Among 11 crystals that contain iron, we looked for a net spin moment per atom of 1.76 μB, within 0.06 μB. The net spin moment per atom was computed with SCAN in VASP for one candidate at a time. The crystal structures had been relaxed beforehand with PBEsol. Earlier calculations give the density of states near the Fermi level of every candidate. These values are listed below.

| candidate | structure | DOS within 0.2 eV of the Fermi level (states/eV per atom) |
|---|---|---|
| FeNiB | Ima2 | 0.515 |
| InFeO3 | P6_3/mmc | 0.223 |
| CaFeO2 | P4/mmm | 0.310 |
| Fe2CoNi | I-4m2 | 0.663 |
| Fe2NiPt | P2/m | 0.775 |
| MnFeCo3Ni3 | P4mm | 0.650 |
| CrAlFe2 | Heusler | 0.617 |
| Fe7Pt | Cmmm | 0.715 |
| KFe2As2 | I4/mmm | 0.565 |
| Fe2Ni3Pt3 | Pmm2 | 0.538 |
| Cd2FeAgO4 | P2/m | 0.142 |

The choice of candidates followed a trend from earlier results for crystals that contain iron. In these, the density of states near the Fermi level and the net spin moment per atom mostly rise together. The first calculation, for Cd2FeAgO4, gives 0.61 μB. The value is too low. The next candidate, FeNiB, has a higher density of states near the Fermi level of 0.515 states/eV per atom and gives 0.89 μB. To raise the result, we chose Fe2NiPt, whose density of states near the Fermi level is higher (0.775 states/eV per atom). This gives 1.73 μB. This crystal meets the target of 1.76 μB, and the search ends.